This problem asks for the pressure that brings the density of K (bcc) to 1.36 g/cm³, within 0.02 g/cm³. Each run is a PBE+D3(BJ) calculation in Quantum ESPRESSO. The settings for which runs can be made are limited to 0, 1, 2 and 3 GPa. Values between or beyond these cannot be calculated.

The first run, at 0 GPa, gives 0.94 g/cm³. It is known that pressure raises the density. As the value so far is too low, the next setting lies on the side this indicates, and the run at 2 GPa gives 1.25 g/cm³.

Drawing a straight line through the last two points puts the target near 2.7 GPa. The next run is therefore made at 3 GPa, the nearest available setting, and gives 1.36 g/cm³. This lies within the tolerance of the target value, and no further runs are needed.